Crystals of three elements: selection by Debye temperature

Calculations with LDA in VASP 6.6.1, made for one candidate at a time, are used to identify which of 14 crystals of three elements has a Debye temperature of 471.49 K, within 20.00 K.

Known values of the mean atomic mass for all candidates appear in the table below.

```
candidate                  mean atomic mass (u)
PdPt3Si4 (Pm)                             100.5
RbAg3Cl4 (Pm-3m)                           68.9
BaTiO3 (cubic perovskite)                  46.6
GaBiO3 (R3c)                               65.3
NaInO2 (R-3m)                              42.5
MgTiO3 (R-3)                               24.0
SiSnC2 (P-4m2)                             42.7
MgZnO2 (P3m1)                              30.4
NaTaO2 (P6_3/mmc)                          59.0
Y3Mg2Tl (P-3m1)                            86.6
CsK2Cl3 (C2/m)                             52.9
B6Sb5As (P3m1)                             62.4
Al2SbAs (P-4m2)                            62.7
Mg3ZnSe4 (P3m1)                            56.8
```

Among crystals of three elements, a higher mean atomic mass has mostly gone with a lower Debye temperature in earlier results. The choice of candidate follows this.

For the first candidate, RbAg3Cl4, the Debye temperature comes out as 182.47 K. The value is below the target. Moving to a lower mean atomic mass, the search turns to MgZnO2 (30.4 u), which gives 473.72 K. With this value inside the tolerance, the search is complete after two runs.